This search looked for the biaxial strain in the (0001) plane that brought the in-plane stress of ZnSiN2 (R3m) to -5.7 GPa, with a tolerance of 1.0 GPa, using PBEsol in Quantum ESPRESSO 7.5. Calculations could be carried out only at -2.4, -1.2, +1.2 and +2.4 %.

Starting at +2.4 %, the calculated value was 9.1 GPa. The current value was too high, and more stretching needs more tensile stress. Accordingly, +1.2 % was chosen as the next setting. Its run gave 4.7 GPa. Following a straight line through the last two points, the target was expected at about -1.6 %. The next run, at -1.2 %, gave -5.1 GPa. This met the tolerance, and no further runs were needed. In total, three runs were made.